# Identifying a crystal with a specified minimum direct gap among crystals that contain oxygen

Calculations with HSE06@PBE in GPAW were used to find which of 10 crystals that contain oxygen has a minimum direct gap of 3.06 eV, within 0.06 eV. We calculated one candidate at a time. The crystal structures had been relaxed beforehand with a different method, rev-vdW-DF2.

For all candidates, the mean atomic mass is known in advance, as listed below.

\begin{tabular}{lrr}
\hline
candidate & structure & mean atomic mass (u) \\
\hline
SnO & Pmn2\_1 & 67.35 \\
BaPbO2 & Pma2 & 94.13 \\
WMoO6 & Amm2 & 46.97 \\
Mg3GeO4 & C2/m & 26.19 \\
Sn7PbO8 & Cm & 72.89 \\
Sb2O3 & Cmcm & 58.30 \\
WO2 & R3m & 71.95 \\
ZnO & rock salt & 40.69 \\
LiH2NO3 & P2\_1/c & 10.14 \\
Sn2H2O & C2/m & 51.09 \\
\hline
\end{tabular}

Earlier results for crystals that contain oxygen show that those with a higher mean atomic mass mostly have a smaller minimum direct gap. This trend guides the choice of candidates.

LiH2NO3 was calculated first and gave a minimum direct gap of 4.76 eV.

Since the value was above the target, we chose a crystal with a higher mean atomic mass. The choice was Sn2H2O, at 51.09 u, which gave 0.79 eV.

From the last two results, a linear estimate puts the target at a mean atomic mass of roughly 27.68 u. Among those left, Mg3GeO4 is nearest with 26.19 u. It yielded 3.07 eV.

It is therefore the crystal that was looked for. The search required three runs.